At which biaxial strain in the (0001) plane does the density of V2InC (P6_3/mmc) reach 7.445 g/cm³, within 0.030 g/cm³? I answer this with r2SCAN calculations in VASP 6.6.1. Available settings: -3, -1.5, 0, +1.5 and +3 %. Calculations at other settings are not possible.

At 0 %, the result is 7.160 g/cm³. Result so far: too low. It is known that stretching a crystal usually lowers its density, which points to -1.5 %. That run gives 7.303 g/cm³.

From a straight line through the last two points, the target lies at roughly -3.0 %. I use -3 % and get 7.452 g/cm³. That is within the tolerance, so the search ends here.